**Dependence of the transverse strain of MgZnO2 (P3m1) on strain along [0001] under uniaxial stress**

The task is to locate the strain along [0001] under uniaxial stress for which the transverse strain of MgZnO2 (P3m1) equals 1.017 %, with a tolerance of 0.100 %. All runs use vdW-DF-C09 in SIESTA. Runs can be carried out at -3, -1.5, +1.5 and +3 %, and at no other settings.

At -1.5 %, the initial calculation yields 0.457 %.

As the result is too low and a crystal that is stretched in one direction usually shrinks across it, the search moves to -3 %. That run gives 1.002 %. Since the target of 1.017 % is met within the tolerance, the search stops here.